## Finding the strain along [0001] under uniaxial stress that gives Al2Cu4Pt (R3m) the wanted density

Using EAM in LAMMPS, we look for the strain along [0001] under uniaxial stress at which Al2Cu4Pt (R3m) reaches a density of 8.81 g/cm³, allowing 0.01 g/cm³ either way. Only a fixed set of settings is available for runs, namely -1.6, -0.8, 0, +0.8 and +1.6 %.

The first run, at 0 %, gives 8.88 g/cm³. Given that stretching a crystal usually lowers its density, and with the last value too high, the search moves on to +1.6 %. That run gives 8.82 g/cm³. That lands within the tolerance, so we are done after two runs.